## Selecting from crystals of space group Fm-3m by density

Which of 15 crystals of space group Fm-3m has a density within 0.60 g/cm³ of 18.49 g/cm³? Candidates are calculated one by one with MS2 in GPAW.

The following table gives the known mean atomic mass of each candidate.

```
candidate  mean atomic mass (u)
Cu3Sb                        78
Li3Hg                        55
BaSrHf2O6                    68
Rb2SiF6                      35
AlRe3                       146
K2TaCl6                      52
Ca6SiGeO2                    37
K3Sb                         60
Mo3Si                        79
Li3Au                        54
K2SiF6                       24
Ba2NiWO6                     61
Li3Sb                        36
AlCu3                        54
Os3Si                       150
```

Among crystals of space group Fm-3m, a higher mean atomic mass has mostly gone with a higher density in earlier results. The choice of candidates follows this trend. The search starts with Ba2NiWO6, which gives 7.75 g/cm³. Since the value is below the target, a crystal with a higher mean atomic mass is chosen next. This is AlRe3 (146 u), which gives 17.06 g/cm³. The result is too low, so the next candidate has a higher mean atomic mass: Os3Si, at 150 u. It gives 18.25 g/cm³. This crystal meets the target, which ends the search.